Biaxial strain in its plane as a means of setting the electron affinity of La2GeBr2 (single layer)

We determine the biaxial strain in its plane at which the electron affinity of La2GeBr2 (single layer) reaches 4.65 eV to within 0.01 eV, using PBEsol calculations in PySCF. Prior to these calculations, all structures were relaxed using r2SCAN. The search is restricted to the discrete settings 0, +0.8, +1.6 and +2.4 %.

At 0 %, the first run returns 4.71 eV. The starting setting lay at the end of the available range and produced a value that was too high. Only settings on one side are thus admissible, and +1.6 %, tested next, gives 4.60 eV. A straight line through the last two runs reaches the target at approximately +0.87 %. The nearest available setting, +0.8 %, gives 4.65 eV. Agreement with 4.65 eV is thus achieved within the tolerance, concluding the search after three runs.